### Tuning the density of ZnSiN2 (R3m) by share of Zn replaced by Mg

This search looks for the share of Zn replaced by Mg at which ZnSiN2 (R3m) has a density of 3.776 g/cm³, within 0.090 g/cm³. Each run uses PET-OMAD-S+D3(BJ) in UPET. Runs are available only at 0, 33.3, 66.7 and 100 %.

Run one is at 0 % and gives 4.916 g/cm³. The starting setting was the most extreme one available. Its value exceeded the target. Settings on the far side do not exist, so the search moved the other way. With 66.7 %, the value is 3.723 g/cm³.

This value lies close enough to the target of 3.776 g/cm³. The search is complete. Interpolation between the runs puts an exact 3.776 g/cm³ at about 63.7 %.